Selecting from crystals that contain nickel by density of states near the Fermi level

Which of 12 crystals that contain nickel has a density of states near the Fermi level of 1.17 states/eV per atom, within 0.03 states/eV per atom? The density of states near the Fermi level is calculated for one candidate at a time with LDA in SIESTA.

The mean nearest-neighbour distance of each candidate is known from earlier calculations and is listed in the following table.

```
candidate    structure  mean nearest-neighbour distance (Å)
Al2NiCu         P4/mmm                               2.4722
Ni3RuSi3Ge          Pm                               2.3067
Fe2Ni3Pt3         Pmmm                               2.5507
CoNi2Cu3Sn2         Pm                               2.5290
NiIrRu2           P2/m                               2.6043
VNi3Si3Ge           Pm                               2.3224
Ni3Ag3Sn2           Pm                               2.5791
NiTe2        CdI2 type                               2.5640
Mg2GaNi3          R-3m                               2.4849
NiSi            P4/mmm                               2.4326
CoNiSiGe          Pmm2                               2.3322
Ni3PtSi3Ge          Pm                               2.3052
```

Earlier results for crystals that contain nickel show a tendency for the density of states near the Fermi level to be higher when the mean nearest-neighbour distance is larger. This is used to guide the selection.

We start with NiSi, which gives 0.40 states/eV per atom. Since the result is too low, the next candidate should have a larger mean nearest-neighbour distance. We choose NiIrRu2, with 2.6043 Å, and obtain 1.19 states/eV per atom. This value agrees with the target of 1.17 states/eV per atom within the tolerance, so this crystal is the one looked for.